**Finding the thickness of a film with (100) faces that gives NiPdSi2 (Pmn2_1) its target mean nearest-neighbour distance**

This memo tracks a search: for NiPdSi2 (Pmn2_1), what thickness of a film with (100) faces brings the mean nearest-neighbour distance to 2.294 Å within 0.001 Å? Each run uses r2SCAN+rVV10 in the unnamed plane-wave code. We can run the calculations at 5.1, 6.8, 8.5 and 10.1 Å and at no other settings.

First up is 5.1 Å, giving 2.276 Å. Run one was already at the end of the range, and the value was too low. That leaves one direction to go, so the next run used 8.5 Å. Result: 2.292 Å. The step helped but did not reach the target, so the next run goes further, to 10.1 Å. It comes out at 2.294 Å. Good enough: it is inside the tolerance band around 2.294 Å, so no further runs are needed.

For reference, here are all the runs described above, in the order they were made:

<table>
<tr><th>thickness (Å)</th><th>mean nearest-neighbour distance (Å)</th></tr>
<tr><td>5.1</td><td>2.276</td></tr>
<tr><td>8.5</td><td>2.292</td></tr>
<tr><td>10.1</td><td>2.294</td></tr>
</table>